The workflow calculates the maximum atomic spin moment of 11 crystals of space group P3m1, one at a time. It stops when a result lies within 0.02 μB of 0.53 μB. The calculations use LDA (VWN) in FLEUR. The crystal structures were relaxed beforehand with PBE+D3(BJ). Earlier calculations provide the starting data. The table lists the density of states near the Fermi level for each candidate.

```
candidate  DOS within 0.2 eV of the Fermi level (states/eV per atom)
Re2TeS3                                                          0.8
VMoTe3S                                                          0.6
TiVSeS3                                                          0.6
V2Se3S                                                           0.8
VWSe3S                                                           0.4
VSnSe2S2                                                         0.4
NbVTeS3                                                          0.7
VAsBr                                                            1.1
Re2TeSe3                                                         0.8
TaReSe2S2                                                        0.7
NbReSe3S                                                         0.7
```

Earlier results for crystals of space group P3m1 show that those with a higher density of states near the Fermi level mostly have a smaller maximum atomic spin moment. This guides the choice of candidates.

The first calculation is for Re2TeSe3. The maximum atomic spin moment is 0.00 μB. This result is too low. The next candidate therefore has a lower density of states near the Fermi level. It is VWSe3S, with a density of states near the Fermi level of 0.4 states/eV per atom. Its result is 0.54 μB. VWSe3S gives 0.54 μB. This meets the target of 0.53 μB. The search took two runs.